For In2TeS (Ima2), the biaxial strain in the (001) plane required for an in-plane stress of 1.218 GPa within 0.100 GPa is located by successive PBEsol runs in VASP. Calculations are available only at the following settings: -2.4, -1.2, +1.2 and +2.4 %.

At +1.2 %, the initial calculation yields 0.617 GPa.
The result so far is too low. Given that more stretching needs more tensile stress, +2.4 % is chosen next and yields 1.154 GPa.
The target of 1.218 GPa is thus reached within tolerance after two runs.